The task is to find the pressure at which Zr2CrMo5N8 (P2/m) has a lattice parameter a of 4.925 Å, within 0.002 Å. The runs use PBEsol in VASP 6.6.1. Only the following settings are available: 0, 3, 6 and 9 GPa.

Start at 0 GPa. Result: 4.955 Å. Because pressure usually shortens the lattice parameters and the current value is too high, the next setting to try is 3 GPa. This yields 4.939 Å.

Draw a straight line through the last two results. It meets the target at roughly 5.6 GPa. Next run: 6 GPa, giving 4.924 Å. The result is close enough to the target 4.925 Å. No further run is needed.